Minimum direct gap across crystals that contain carbon: a screening study

Using PBE+D3 in Quantum ESPRESSO 7.5, candidates from 10 crystals that contain carbon are calculated one after another to find a minimum direct gap of 5.75 eV, within 0.20 eV.

Listed below is the mean nearest-neighbour distance of every candidate, as obtained in earlier calculations.

<table>
<tr><th>candidate</th><th>structure</th><th>mean nearest-neighbour distance (Å)</th></tr>
<tr><td>Ge2CO2</td><td>I-4m2</td><td>1.8482</td></tr>
<tr><td>RbZnCO3F</td><td>P-6m2</td><td>1.7356</td></tr>
<tr><td>NaZnCO3F</td><td>P-6m2</td><td>1.6417</td></tr>
<tr><td>GeSiC2</td><td>P-4m2</td><td>1.9202</td></tr>
<tr><td>K2CaC2O6</td><td>R-3m</td><td>1.6724</td></tr>
<tr><td>CaCO3</td><td>R-3c</td><td>1.5109</td></tr>
<tr><td>BC2N</td><td>Pmm2</td><td>1.5479</td></tr>
<tr><td>SiC</td><td>wurtzite</td><td>1.8864</td></tr>
<tr><td>SiPbC2</td><td>P-4m2</td><td>2.0152</td></tr>
<tr><td>MgCO3</td><td>R-3c</td><td>1.4586</td></tr>
</table>

Guiding the choice is a trend seen in earlier results for crystals that contain carbon, where a larger mean nearest-neighbour distance mostly goes with a smaller minimum direct gap.

The first candidate is K2CaC2O6, with a minimum direct gap of 4.48 eV. The value lies below the target, so the search turns to a smaller mean nearest-neighbour distance and takes CaCO3, at 1.5109 Å. This gives 5.15 eV. Since the result is below the target, the next candidate has a smaller mean nearest-neighbour distance. The choice is MgCO3 (1.4586 Å), which gives 5.67 eV. Its value matches the target of 5.75 eV within the tolerance, so the search ends here.